I looked for the biaxial strain in the (001) plane at which the minimum direct gap of LaTa2AlSe8 (C2) hits 0.647 eV (tolerance 0.001 eV), using PBE in GPAW. Runs are only available at 0, +1.5, +3 and +4.5 %.

At +3 % the result is 0.645 eV. Too low. With one point the direction is unclear, so a second run at 0 % gives 0.507 eV. Wrong direction, so next is +4.5 % on the other side: 0.648 eV. That is within the tolerance, so the search stops here.